**A search among point defects in crystals that contain tantalum for a chosen maximum gap near the Fermi level**

In this section I look among 11 point defects in crystals that contain tantalum for one whose maximum gap near the Fermi level is 2.24 eV, to within 0.10 eV. Each candidate was calculated in turn with PBEsol, using VASP 6.6.1. Earlier calculations provide the change in volume per atom of every candidate, and I collect them here.

| candidate | crystal structure | defect | change in volume (%) |
|---|---|---|---|
| TaAgS3 | Pnma | 12.5% Ca | 2.788 |
| BaTa2O6 | Pbam | 4.17% Cl | 4.164 |
| KTaO3 | cubic perovskite | 25% Ba | 1.899 |
| Ba2TaAlO6 | P4/mmm | Zn-doped, cell of 40 atoms | 2.034 |
| TaNb3Al4O16 | Immm | Sc-doped, cell of 24 atoms | 3.437 |
| YTaO4 | P2/c | 12.5% Hf | -1.315 |
| LiTaO3 | R3c | Al-doped, cell of 40 atoms | -1.054 |
| Y2TaNbO8 | P2 | 12.5% N | 1.603 |
| Ba2TaGaO6 | Fm-3m | Na-doped, cell of 40 atoms | -0.805 |
| La2TaNbO8 | P2 | Y-doped, cell of 24 atoms | -2.667 |
| Ta3SbO10 | Pm | W-doped, cell of 28 atoms | 1.746 |

My choice is guided by earlier results for point defects in crystals that contain tantalum, in which those with a larger change in volume per atom mostly show a smaller maximum gap near the Fermi level.

I began with Na-doped Ba2TaGaO6, for which the maximum gap near the Fermi level comes out as 4.01 eV. Too high. The next choice is therefore Zn-doped Ba2TaAlO6, with a larger change in volume per atom of 2.034 %. Its result is 0.93 eV. The straight line through the previous two points meets the target at a change in volume per atom near 0.827 %. I chose Y2TaNbO8 with 12.5% N, at 1.603 %, as the nearest remaining candidate and found 2.24 eV. That matches the target of 2.24 eV, and the search among the crystals is complete.